This section locates the shear strain ε_yz at which the calculated band gap of MgS (rock salt) equals 2.20 eV, within 0.03 eV. All runs use PBE in the unnamed plane-wave code. Calculations are available only at 0, +0.33, +1.93 and +3.88 %.

A first calculation at 0 % returns 2.76 eV.

The opening run at the edge of the range produced a value that is too high. With one side excluded, the search continues at +0.33 %, which yields 2.73 eV.

The last step went in the right direction but not far enough, so +1.93 % is next. It gives 2.53 eV.

The last two results, joined by a straight line, meet the target at roughly +4.57 %. At +3.88 %, the nearest setting, the calculation yields 2.19 eV.

This lies within the tolerance, and the search ends after four runs.